### Finding the pressure at which V2CdO6 (Fm-3m) has a given band gap

The task is to find the pressure at which V2CdO6 (Fm-3m) has a band gap of 0.957 eV. A deviation of 0.005 eV is allowed. Each run is a calculation with HSEsol, done in VASP 6.6.1. Before these calculations, the structures had been relaxed with PBE. Only the following settings can be computed: 0, 5, 10, 15 and 20 GPa.

At 0 GPa, the first calculation gives 0.895 eV. Since the first run sits at the end of the range and gives a value that is too low, only one direction is open. We try 10 GPa. This gives 0.938 eV. A straight line through the last two runs reaches the target at about 14.4 GPa. The nearest setting available is 15 GPa. It gives 0.956 eV. The result lies within the tolerance. We are done after three runs.